Selection of a crystal with a given maximum zone-centre phonon frequency without LO shift from crystals of two elements

Which of 11 crystals of two elements has a maximum zone-centre phonon frequency without LO shift of 326 cm⁻¹, within 7 cm⁻¹? The maximum zone-centre phonon frequency without LO shift is calculated with PET-OMat-S in UPET 0.3.1, one candidate at a time.

For each candidate, the mean atomic mass is available in advance, as shown below.

```
candidate         mean atomic mass (u)
Al3Pd2 (P-3m1)                      59
CuRh (CsCl type)                    83
NbC (WC type)                       52
LuTe (rock salt)                   151
In4Ni (Ccce)                       104
Ni2Cu3 (C2/m)                       62
Al3Ru2 (P-3m1)                      57
PtRu4 (I4/mmm)                     120
Al6Sn (C2/m)                        40
Fe5Ni2 (C2/m)                       57
MnAl (CsCl type)                    41
```

For crystals of two elements, a lower maximum zone-centre phonon frequency without LO shift has mostly been found together with a higher mean atomic mass in earlier results, and candidates are chosen on this basis. For CuRh, the first candidate, a maximum zone-centre phonon frequency without LO shift of 232 cm⁻¹ is calculated. Too low a value calls for a lower mean atomic mass, and Al6Sn, with 40 u, is calculated next, yielding 324 cm⁻¹. The target is reached with Al6Sn, for which 324 cm⁻¹ is obtained, after two runs in total.